The question here is at which biaxial strain in the (0001) plane the strain normal to the plane of CaCd2P2 (P-3m1) reaches 0.60 %, within 0.10 %. We'll answer it with PET-MAD-S 1.6 calculations in UPET 0.3.1. Keep in mind that the choices are -2, -1, +1 and +2 %. We can't do a run at any other setting.

First try: +1 %, which gives -0.67 %. So far the result is too low. The physics helps here: a crystal that is stretched in a plane usually gets thinner across it. Following that, we pick -2 %, which comes out at 1.31 %. The linear estimate from the last two runs puts the target at about -0.9 %. At -1 %, the nearest option, we get 0.65 %. So -1 % is the answer, with 0.65 %. That took three runs.